Progress on adjusting thickness of a film with (11-20) faces to bring the density of states near the Fermi level of CoCu (WC type) to a target value

For CoCu (WC type), the task is to tune the thickness of a film with (11-20) faces until the density of states near the Fermi level is 1.00 states/eV per atom, within 0.01 states/eV per atom. Each setting is calculated with PBE in GPAW. The crystal structures were relaxed beforehand with PBEsol, a different method from the one used for these values. Only the settings 4.9, 6.1, 7.4 and 8.6 Å are available for runs.

Our first calculation was done at 6.1 Å. It gives 1.04 states/eV per atom. This is too high. A single run says nothing about which way the value moves, so we tried 7.4 Å as well and got 1.02 states/eV per atom. The last step went the right way but not far enough, so the next run is at 8.6 Å, further on. It gives 1.00 states/eV per atom. That result falls inside the tolerance, and the search ends after three runs.